The question is which of 8 crystals of space group P-6 that contain phosphorus reaches a formation energy of -0.34 eV/atom, within 0.01 eV/atom. Candidates are calculated one after another using PBE in the unnamed code. Candidates with their known mean atomic mass:

```
candidate,mean atomic mass (u)
Mn3Ni3GeP2,52.83
Mn3Ni3BiP2,67.98
GaNi6SnP,63.51
Mn3Cu3SbP2,59.91
Mn3Pt3SbP2,103.75
Mn3Co3SbAsP,63.25
Mn3Ni3SbP2,58.29
Mn3Ni3AsP2,53.08
```

In crystals of space group P-6 that contain phosphorus, mean atomic mass is a useful guide, since earlier results mostly pair a higher mean atomic mass with a higher formation energy.

1. The first candidate is Mn3Cu3SbP2. Its formation energy comes out as -0.04 eV/atom.
2. Since the value is too high, Mn3Ni3GeP2 is tried next for its lower mean atomic mass of 52.83 u. It gives -0.47 eV/atom.
3. The last two results give a linear estimate of about 54.97 u for the mean atomic mass. Among the remaining crystals Mn3Ni3AsP2 is closest, at 53.08 u. It gives -0.46 eV/atom.
4. To raise the result, the next crystal has a higher mean atomic mass: Mn3Ni3SbP2, at 58.29 u. Its calculation gives -0.35 eV/atom.

Found after four runs: this crystal is within the tolerance of the target value.